The aim is to find the strain along [001] under uniaxial stress at which the volume per atom of Cs2LiGaH4F2 (C2/m) equals 16.4 Å³ to within 0.1 Å³. Calculations were performed with PET-MAD-S 1.6 in UPET 0.3.1. Within this data set, the setting takes the values -2, -1, 0, +1 and +2 % only.

The first run, at 0 %, gives 16.7 Å³.
The value obtained so far is too high, and stretching a crystal usually gives it more volume. The search therefore moved to -2 %, where the result is 16.4 Å³.
This is within the tolerance, and the search ends after two runs.